Among 8 crystals of space group Fmmm, one was sought whose mean nearest-neighbour distance came to 1.95 Å, to within 0.03 Å. The candidates were calculated one by one with PBEsol, using Quantum ESPRESSO.

Already known for all candidates was the mean atomic mass, as shown in the following table.

```
candidate  mean atomic mass (u)
Ta6W                        181
W2MoSi6                      70
Nb2F                         68
MnFe2                        56
CrFe2                        55
V2F                          40
Ta2F                        127
TaSb3O8F4                    47
```

For crystals of space group Fmmm, earlier work had found that the mean nearest-neighbour distance tended to be larger when the mean atomic mass was higher. This served as a guide in choosing candidates.

A first calculation, for Ta6W, gave a mean nearest-neighbour distance of 2.79 Å. The value lay above the target. The next candidate therefore had a lower mean atomic mass: MnFe2, with 56 u, which gave 2.40 Å. As the value was above the target, V2F was calculated next, having a lower mean atomic mass, 40 u. It gave 1.91 Å. A straight line through the two most recent results met the target at a mean atomic mass of about 41 u. Since TaSb3O8F4 came nearest with 47 u, it was taken next and gave 1.94 Å. This crystal matched the target, and the search was complete after four runs.